For GaInSbP (Pmm2), the density should reach 5.32 g/cm³, give or take 0.01 g/cm³. The setting varied is the biaxial strain in the (001) plane, and each run uses LDA in CP2K 2026.2. Runs are available only at the following settings: -1, 0, +1 and +2 %.

The first run, at +2 %, gives 5.23 g/cm³. So far the result is too low. It is known that stretching a crystal usually lowers its density, which points the search toward +1 %. That run gives 5.28 g/cm³. A linear estimate based on the last two runs suggests +0.2 %. Since 0 % is the nearest setting available, that is where the next run goes. It gives 5.34 g/cm³. Here the search runs out of settings. The result for 0 % and the result for +1 % sit on either side of 5.32 g/cm³, but neither is within the tolerance. Of the two, 0 % comes closest with 5.34 g/cm³. Joining the two results with a straight line reaches 5.32 g/cm³ near +0.3 %.